Biaxial strain in the (0001) plane as a control parameter for the mean nearest-neighbour distance of Zn2GeSnO6 (R3)

For Zn2GeSnO6 (R3), the biaxial strain in the (0001) plane required to bring the mean nearest-neighbour distance to 1.9228 Å, within 0.0020 Å, was established by a series of rigid-ion Morse calculations with LAMMPS 22 Jul 2025. The available settings are restricted to -2.4, -1.2, 0, +1.2 and +2.4 %.

The first calculation, performed at -2.4 %, yielded 1.9128 Å. The value obtained so far was too low. Since stretching a crystal usually moves its atoms apart, the search moved to -1.2 %, which gave 1.9216 Å. With this value, the target is reproduced within the tolerance, and the search was terminated.